For MnCo2Si (Heusler), the biaxial strain in the (111) plane is sought at which the Fermi velocity equals 5.69 ×10⁵ m/s, within 0.02 ×10⁵ m/s. Calculations with r2SCAN, carried out in the unnamed plane-wave code, provide the answer. Only the settings -2, -1, 0, +1 and +2 % are accessible to calculation.

The first run, at -2 %, gives 5.83 ×10⁵ m/s. The search began at a setting at the edge of the range, where the value proved too high. This leaves settings on a single side, of which 0 % comes next. Its result is 5.68 ×10⁵ m/s. The result is thus close enough to the target, and the search is complete after two runs.